This search varies the biaxial strain in the (0001) plane for SiC (P6_3mc). The target is a density of 3.20 g/cm³, give or take 0.01 g/cm³. The calculations use PET-OMat-S in UPET 0.3.1. The runs are limited to -1, -0.5, 0, +0.5 and +1 %.

We start at 0 %. The result is 3.17 g/cm³. The value so far is too low. We know that stretching a crystal usually lowers its density. This points to -1 % as the next setting. It gives 3.23 g/cm³.

The last two runs, joined by a straight line, hit the target near -0.50 %. The closest available setting is -0.5 %, which gives 3.20 g/cm³. This is close enough to the target of 3.20 g/cm³. The search is complete.